The effective hole mass as a selection criterion for crystals of space group C2/m

Out of 11 crystals of space group C2/m we seek one whose effective hole mass is 1.95 mₑ to within 0.08 mₑ, computing the effective hole mass for one candidate at a time with LDA in GPAW. Earlier calculations give the band gap for every candidate, as the following table shows.

```
candidate   band gap (eV)
Ti3SnO8              1.66
ZrHf3O8              3.76
Sc2AlIn3N6           2.19
Na2LiY3S6            1.95
BaMg2BiAs            0.60
Li2HF                4.79
Hf2SiGeO8            1.58
Na3LuY2S6            1.97
Si3GeO8              4.08
Al2O3                4.76
BaSr3Li4P4           0.98
```

Earlier results for crystals of space group C2/m show that those with a larger band gap mostly have a larger effective hole mass. This guides the choice of the next candidate.

The first run is for Na2LiY3S6 and gives 0.64 mₑ. Since the value is too low, the next crystal should have a larger band gap. The choice is ZrHf3O8, at 3.76 eV, and it yields 1.92 mₑ. That is within the tolerance, so this is the crystal the search was meant to find.